Search among crystals that contain gallium for a given band gap

Which of 10 crystals that contain gallium has a band gap of 2.226 eV, within 0.090 eV? The band gap is calculated with r2SCAN in VASP 6.6.1, one candidate at a time. Before these calculations, each structure was relaxed with PBEsol. Each candidate's mean atomic mass is known beforehand, as listed below.

```
candidate           mean atomic mass (u)
Ga2In4Sb2AsP3 (Cm)                  84.2
GaAlN2 (I-42d)                      31.2
GaN (zinc blende)                   41.9
Al2Ga2PN3 (Pm)                      33.3
Ga4InSb3N2 (R3m)                    78.7
Ga6Se7 (P2_1/m)                     74.7
Al6GaSb2As5 (R3m)                   60.7
AlGaSbN (Pmm2)                      58.1
Zr3Ga2 (P4/mbm)                     82.6
Ti3Ga (Fm-3m)                       53.3
```

Guide for crystals that contain gallium, from earlier results: a higher mean atomic mass mostly comes with a smaller band gap.

The search starts with Ga4InSb3N2, which gives 0.000 eV. Below the target. A lower mean atomic mass is tried with GaN (41.9 u), which gives 2.167 eV. This is the crystal the search was for, and no further candidate is checked.